Search for the share of C replaced by Ge that gives SiC (zinc blende) the wanted lattice parameter a

Using the unnamed code with HSE12s, a series of runs for SiC (zinc blende) was made to locate the share of C replaced by Ge that gives a lattice parameter a of 4.66 Å to within 0.06 Å. Runs are restricted to 0, 25, 75 and 100 %.

A value of 4.34 Å is obtained in the first run, at 0 %. The first run was made at one end of the available range, and its result was too low. Only settings on one side of it therefore remain, and the next run uses 75 %, which gives 5.23 Å. From a straight line through the two most recent results, the target should be met at roughly 27 %. At 25 %, the nearest available setting, the result is 4.65 Å. This lies within the tolerance, so the search ends here.